### Picking a crystal with a set effective electron mass from crystals that contain sulfur

Here the task is to pick, out of 10 crystals that contain sulfur, one whose effective electron mass is 0.29 mₑ, within 0.01 mₑ. Each candidate is run separately with r2SCAN in the unnamed code.

Here is the band gap for each candidate, taken from earlier calculations:

| candidate | band gap (eV) |
|---|---|
| Sn2Se3S (C2) | 1.82 |
| Mg2ZnCd2S5 (Imm2) | 2.52 |
| MgZnCd2S4 (Pmmm) | 0.75 |
| YAgS2 (P-42_1m) | 1.63 |
| Ga2CuPSeS (C222_1) | 0.71 |
| GaAuSnS4 (I-4) | 1.27 |
| Na6S5O (P31m) | 1.33 |
| AlGaAu2S4 (I-4) | 0.84 |
| AlGa3Cd4As4S4 (R3m) | 1.20 |
| KMg2GaS4 (I-42m) | 3.35 |

Among crystals that contain sulfur, a larger band gap mostly goes with a larger effective electron mass, at least in earlier results. That is a useful guide here.

First up is AlGa3Cd4As4S4, which gives 0.09 mₑ. The value falls short, so the choice falls on Mg2ZnCd2S5, which has a larger band gap of 2.52 eV. It gives 0.22 mₑ. Based on a straight line through the previous two results, a band gap of about 3.23 eV should do it. That makes KMg2GaS4 (3.35 eV) the best choice left, and it gives 0.28 mₑ. It falls within the tolerance, so the crystal has been found.